Search among 17 crystals of three elements for a mean nearest-neighbour distance of 2.72 Å, tolerance 0.05 Å. Each candidate run separately with MACE-MPA-0 in MACE. Table of candidates with their known mean atomic mass:

<table>
<tr><th>candidate</th><th>structure</th><th>mean atomic mass (u)</th></tr>
<tr><td>HfSn3O8</td><td>P-4m2</td><td>55</td></tr>
<tr><td>SnCO4</td><td>P321</td><td>32</td></tr>
<tr><td>Al3In2As5</td><td>C2</td><td>69</td></tr>
<tr><td>Nb2VN3</td><td>Cm</td><td>46</td></tr>
<tr><td>Ba2PbP2</td><td>P-4m2</td><td>109</td></tr>
<tr><td>Ga2Cu3Ag3</td><td>P-6m2</td><td>82</td></tr>
<tr><td>Sc6InN7</td><td>Immm</td><td>34</td></tr>
<tr><td>Al3CoCu3</td><td>R3m</td><td>47</td></tr>
<tr><td>In2AsP</td><td>P4/nmm</td><td>84</td></tr>
<tr><td>CuSbS2</td><td>R3m</td><td>62</td></tr>
<tr><td>MgSiAs2</td><td>Pna2_1</td><td>51</td></tr>
<tr><td>Fe5Ni2Pt3</td><td>P4/mmm</td><td>98</td></tr>
<tr><td>ZrTi3O8</td><td>P3m1</td><td>30</td></tr>
<tr><td>LaAlO3</td><td>P6_3/mmc</td><td>43</td></tr>
<tr><td>HfTi3N4</td><td>Cmmm</td><td>47</td></tr>
<tr><td>Ti3TaO8</td><td>P2/m</td><td>38</td></tr>
<tr><td>BaCO3</td><td>P6_3/mmc</td><td>39</td></tr>
</table>

For crystals of three elements, a higher mean atomic mass mostly goes with a larger mean nearest-neighbour distance. That is from earlier results. We use it to pick the next candidate.

Started with ZrTi3O8. Got 1.83 Å. Under target, so higher mean atomic mass next. Candidate Ga2Cu3Ag3, mean atomic mass 82 u. Result: 2.72 Å. This crystal is the one we wanted. Search done after two runs.